# Searching crystals that contain arsenic for a target band gap

We look for a crystal among 13 crystals that contain arsenic whose band gap is 1.022 eV, to within 0.090 eV. Candidates are calculated one by one with HSE06@PBE in GPAW. Before these calculations, all structures had been relaxed with r2SCAN. For all candidates the mean atomic mass is already known. It is listed here.

| candidate | structure | mean atomic mass (u) |
|---|---|---|
| CaAs2O6 | P-31m | 31.77 |
| GaSb4As5 | Cm | 93.14 |
| B6As | R-3m | 19.97 |
| Al2SbAs | P3m1 | 62.66 |
| Al2AsP | P3m1 | 39.96 |
| Ga3As2P | Imm2 | 65.00 |
| ZnSnAsP | Cc | 72.50 |
| Ga3As2P | Cc | 65.00 |
| Al6Sb2As3P | Pm | 55.10 |
| Ga8As5P3 | Amm2 | 64.08 |
| K4CdAsP | R3m | 53.53 |
| Al3SbAs2 | Cm | 58.76 |
| K2SnBiAsS6 | P3 | 61.20 |

We rely on a trend seen in earlier results for crystals that contain arsenic. Those with a higher mean atomic mass mostly have a smaller band gap.

We start with Ga3As2P (Imm2). Its band gap is 1.669 eV.

The result lies above the target, so the search moves to a higher mean atomic mass. ZnSnAsP, at 72.50 u, gives 1.022 eV.

This is the crystal we were looking for, and the search ends here.